Here the task is to find which pressure gives Si (Cmcm) a change in volume per atom of -2.32 %, within 0.30 %, and PBE calculations in the unnamed plane-wave code do the work. We're limited here, because the only settings available for a run are 2, 4, 6 and 8 GPa.

Our opening run at 4 GPa yields -4.61 %. We're too low, and we need a second point to see the trend, so we run at 2 GPa. The result is -2.44 %. That is close enough, and with two runs made the search is finished.